Looking through crystals of space group P4/mmm to match a required maximum zone-centre phonon frequency without LO shift

Among 15 crystals of space group P4/mmm, the aim was to find one with a maximum zone-centre phonon frequency without LO shift of 215 cm⁻¹, within 30 cm⁻¹. Each candidate was calculated separately with PBEsol in VASP. The known mean atomic mass of the candidates is listed in the next table.

| candidate | mean atomic mass (u) |
|---|---|
| TiNbRu2 | 85.73 |
| GaInSbN | 80.08 |
| Co2IrSi3 | 65.72 |
| NbAu3 | 170.95 |
| MgNbPt2 | 126.84 |
| Zr2NiPt | 109.06 |
| Ga2Ru | 80.17 |
| CdHgS2 | 94.28 |
| LiPd2Bi | 107.19 |
| NbCo2Ni | 67.37 |
| CoNiSi2 | 43.45 |
| Mg2ZrHfO6 | 41.43 |
| CaCuO2 | 33.91 |
| YSc5N6 | 33.14 |
| SrLi2CdH6 | 22.00 |

Earlier results for crystals of space group P4/mmm showed that those with a higher mean atomic mass mostly had a lower maximum zone-centre phonon frequency without LO shift, and this was used to guide the choice of candidates. The first candidate was SrLi2CdH6, with a calculated maximum zone-centre phonon frequency without LO shift of 1579 cm⁻¹. Since the result was above the target, I moved to a higher mean atomic mass and took NbAu3 (170.95 u). This gave 206 cm⁻¹. The result was within the tolerance, so this crystal was the one looked for.